A screen of crystals that contain cobalt for a chosen density

We search 15 crystals that contain cobalt for one with a density of 9.6 g/cm³ to within 0.3 g/cm³, running MACE-MPA-0 calculations in MACE 0.3.16 one candidate at a time. The candidates and their mean atomic mass, which is known in advance, are as follows.

| candidate | structure | mean atomic mass (u) |
|---|---|---|
| BeCo | CsCl type | 34 |
| Mn4Co4CN | P4/mmm | 48 |
| Co3PtSi4 | R3 | 61 |
| CoNiSn8 | C222 | 107 |
| Co3PtRh | R3m | 95 |
| Mn4FeCoGe2 | P-4m2 | 60 |
| Co2Ni2CuPd | P3m1 | 68 |
| Co2AgSn | F-43m | 86 |
| InCoNi2Sb | P3m1 | 83 |
| CoNi3Sn4 | P2/m | 89 |
| Co2NiCu | Cmmm | 60 |
| CoCu2Pt | P2/m | 95 |
| CoNiRuSi6 | I4mm | 43 |
| CoRu2Mo | P-6m2 | 89 |
| MgCd2CoO4 | Cm | 47 |

We let earlier results for crystals that contain cobalt guide the choice. In those, the ones with a higher mean atomic mass mostly have a higher density.

1. We start with MgCd2CoO4, whose density comes out as 5.3 g/cm³.
2. That is too low, so the next candidate should have a higher mean atomic mass: Co3PtRh, with 95 u. It gives 12.2 g/cm³.
3. A linear estimate from the last two results points to a mean atomic mass near 77 u. Among those left, InCoNi2Sb is closest with 83 u, and its result is 8.7 g/cm³.
4. The last two results, joined by a straight line, call for a mean atomic mass of about 86 u. We take Co2AgSn, the nearest remaining match at 86 u, and get 9.5 g/cm³.

This is close enough, so the search ends with this crystal after four runs.